The aim of this part of the work was to locate the share of Ni replaced by Rh for which the lattice parameter a of YNi5 (P6/mmm) equals 5.150 Å within a tolerance of 0.020 Å. The calculations were carried out with PBEsol in VASP 6.6.1. Since runs are possible only at 0, 40, 80 and 100 %, the answer is restricted to these values.

At 0 %, the initial run gives 4.808 Å.
The opening run used an extreme setting and fell short of the target. This left settings on only one side to test, so 40 % was tried next and yielded 4.928 Å.
Because the value moved towards the target but fell short, we went on to 80 %, where the calculation yields 5.009 Å.
The last step moved the value in the right direction but not far enough, so we continued to 100 %, which gives 5.148 Å.
The result is thus within the tolerance, and the search concluded after four runs in total.